Screening crystals of space group I4/mcm that contain hydrogen by volume per atom

To find a crystal with a volume per atom of 24.74 Å³, within 0.70 Å³, among 8 crystals of space group I4/mcm that contain hydrogen, we calculate the volume per atom of the candidates one by one, with PBE in VASP 6.6.1.

We already know the mean atomic mass of all candidates, as follows.

```
candidate  mean atomic mass (u)
AlTlH4                    39.23
Ca5Ge3H                   46.59
Ba5Ge3H                  100.62
Cd5Ge3H                   86.77
Mg5Ge3H                   37.82
Sr5Ge3H                   73.00
KCuH3                     21.13
KHF2                      19.53
```

In earlier results for crystals of space group I4/mcm that contain hydrogen, the mean atomic mass and the volume per atom mostly rise together: a higher mean atomic mass tends to come with a larger volume per atom. This informs which candidate we take.

The search begins with Sr5Ge3H, whose volume per atom turns out to be 29.23 Å³.

The result exceeds the target. Next comes AlTlH4, with a lower mean atomic mass of 39.23 u, and it gives 12.15 Å³.

The result falls short of the target. Next comes Ca5Ge3H, with a higher mean atomic mass of 46.59 u, and it gives 24.29 Å³.

The search is complete after three runs, since this crystal meets the requirement.